Finding the pressure that gives ZrWO5 (I4mm) a wanted minimum direct gap

Using LDA in VASP 6.6.1, the minimum direct gap of ZrWO5 (I4mm) is calculated at several values of the pressure until it comes to 1.45 eV, within 0.02 eV. Possible runs are restricted to the settings 0, 2.5, 5, 7.5 and 10 GPa.

At 2.5 GPa the result is 1.35 eV. Too low. One run alone does not tell which way to move, so a second run follows at 5 GPa, giving 1.40 eV. Drawing a straight line through the last two points puts the target near 7.5 GPa. We run at 7.5 GPa, the closest setting, and get 1.46 eV. That is close enough to the target 1.45 eV, and the search ends after three runs.